We calculate the formation energy of 8 crystals of three elements one by one with SevenNet-0 in SevenNet until one reaches −1.18 eV/atom within 0.05 eV/atom.

The table shows the mean nearest-neighbour distance of every candidate, taken from earlier calculations.

| candidate | mean nearest-neighbour distance (Å) |
|---|---|
| Co4Rh3Ru5 (C2) | 2.5737 |
| Pd6Si2Ge (P-62c) | 2.4859 |
| CdSnP2 (Amm2) | 2.5271 |
| CaAgAs (P6_3/mmc) | 2.8123 |
| Na2HgS2 (I4/mmm) | 2.5648 |
| NaInO (P4/mmm) | 2.3305 |
| CuAgSn2 (P3m1) | 2.8014 |
| BaZr3O6 (P4/mmm) | 2.2356 |

The choice follows a trend from earlier results for crystals of three elements: where the mean nearest-neighbour distance is larger, the formation energy is mostly higher. For CuAgSn2, the first candidate, we get 0.16 eV/atom. We are above the target and move to a smaller mean nearest-neighbour distance: Pd6Si2Ge, at 2.4859 Å, yields −0.63 eV/atom. The linear estimate through the last two points is a mean nearest-neighbour distance of 2.2662 Å. The nearest candidate still open is BaZr3O6, with 2.2356 Å. The result is −2.76 eV/atom. Too low. We therefore turn to NaInO, whose mean nearest-neighbour distance is larger at 2.3305 Å, and obtain −0.97 eV/atom. The search ends without a match. The results so far and the rule that guides the search place the wanted crystal at a mean nearest-neighbour distance between 2.2356 Å and 2.3305 Å, but none of the untried candidates falls in that range. The closest result is that of NaInO, at −0.97 eV/atom.